To identify which of 15 crystals of space group C2 that contain selenium reaches a volume per atom of 28.8 Å³ within 0.3 Å³, the volume per atom is calculated candidate by candidate with PBE+D3(BJ) as implemented in VASP 6.6.1.

For all candidates the mean atomic mass is available beforehand, as given below.

| candidate | mean atomic mass (u) |
|---|---|
| TeSe | 103.29 |
| Te2Se | 111.39 |
| NiPSeS2 | 46.55 |
| TeSe5 | 87.08 |
| SeS2 | 47.70 |
| NaSbP2Se6 | 68.05 |
| AgSbP2Se6 | 76.54 |
| VAgP2Se6 | 69.46 |
| NbAgP2Se6 | 73.66 |
| AuSbP2Se6 | 85.45 |
| Se5S | 71.15 |
| CuSbP2Se6 | 72.11 |
| Te5Se | 119.50 |
| ZnHg2Se3 | 117.25 |
| Se2S | 63.33 |

Among crystals of space group C2 that contain selenium, a higher mean atomic mass has been found in earlier results to go mostly with a larger volume per atom, and the selection was guided accordingly.

For NbAgP2Se6, the first crystal calculated, the volume per atom comes out as 23.1 Å³. The result lies below the target. Accordingly, Te5Se, whose mean atomic mass of 119.50 u is higher, is calculated next and gives 30.8 Å³. A linear estimate from the two most recent results suggests a mean atomic mass of roughly 107.59 u. The closest candidate left is Te2Se, at 111.39 u, which yields 29.0 Å³. This crystal meets the target within the tolerance and is thus the one being looked for.